For W3Se2S4 (single layer), which biaxial strain in its plane brings the film height to 3.288 Å, give or take 0.005 Å? We find out by running MACE-MPA-0 in MACE 0.3.16. Calculations can be done at 0, +1.5, +3 and +4.5 % and at no other settings.

At +3 %, the first result is 3.255 Å.

The value is too low, and one run alone does not show the direction, so we add a run at 0 %. Result: 3.317 Å.

A straight line through the last two runs reaches the target at about +1.4 %. The nearest available setting is +1.5 %, and it gives 3.285 Å.

This lands close enough to 3.288 Å, and we stop.

The following table gathers the runs discussed above and keeps the order in which they were run.

| strain (%) | height (Å) |
|---|---|
| 3 | 3.255 |
| 0 | 3.317 |
| 1.5 | 3.285 |